Among 15 crystals that contain mercury, we looked for one with a formation energy of −0.624 eV/atom, within 0.050 eV/atom. The formation energy was calculated with PBEsol in VASP 6.6.1, candidate by candidate. The table below lists the known mean atomic mass of each candidate.

| candidate | structure | mean atomic mass (u) |
|---|---|---|
| ZnCd2HgSe4 | P-4m2 | 100.8 |
| Al4GaHgSe8 | F-43m | 72.1 |
| HgPtSi | half-Heusler | 141.3 |
| Cu2HgSiO4 | Pmn2_1 | 52.5 |
| MgZnHg3Te5 | Cm | 132.9 |
| CsYHgSe3 | Cmcm | 109.9 |
| Zn3HgTe2Se2 | P3m1 | 101.2 |
| MgHgSi2S5O | P1 | 45.7 |
| BaHgAs | P6_3/mmc | 137.6 |
| Hg2Sn2Te3Se | C2/m | 137.5 |
| Zn3Hg5Se4S4 | Cm | 102.7 |
| Mg2ZnHgTe3S | Pmm2 | 91.2 |
| CdHg4S5 | I-4m2 | 107.5 |
| Hg5Te3Se2 | Cm | 154.4 |
| HgS | P6_3/mmc | 116.3 |

The choice followed earlier results for crystals that contain mercury. In these, the formation energy was mostly higher where the mean atomic mass was higher.

The search began with HgPtSi, which gave −0.010 eV/atom.

The result was above the target. We chose Mg2ZnHgTe3S, whose mean atomic mass was lower at 91.2 u. It gave −0.610 eV/atom.

The crystal matched the target. We stopped here.